### Finding a target volume per atom for Ga2In6Te3Se5 (Pm) by varying the share of In replaced by Al

Our question is simple to state: what share of In replaced by Al brings the volume per atom of Ga2In6Te3Se5 (Pm) to 27.274 Å³, to within 0.200 Å³? Calculations with r2SCAN+D3(BJ) in GPAW 26.7.0 will tell us. Runs are available at 0, 16.7, 66.7, 83.3 and 100 % and at no other settings.

We start at 0 % and get 30.484 Å³. The value from the first run, made at the end of the range, is too high. The remaining settings all lie on one side, so 66.7 % comes next. It yields 28.270 Å³. From a linear estimate through the last two runs we get about 97 %, so we run at the nearest available setting, 100 %. It gives 27.197 Å³. That result is close enough to 27.274 Å³, and we can stop.